This page records a search for the biaxial strain in the (010) plane that gives Si5Ge3Sn4 (Cm) a volume per atom of 27.7 Å³, within 0.1 Å³. All runs were made with PET-OMAD-S in UPET 0.3.1. Only the settings -1, 0, +1 and +2 % can be used for the runs.

First, +2 % is tried. This gives 28.1 Å³. Because stretching a crystal usually gives it more volume, a value that is too high indicates on which side the next setting should lie. The setting +1 % was taken and yielded 27.7 Å³. Since the tolerance is satisfied, the search stops at this point, after two runs.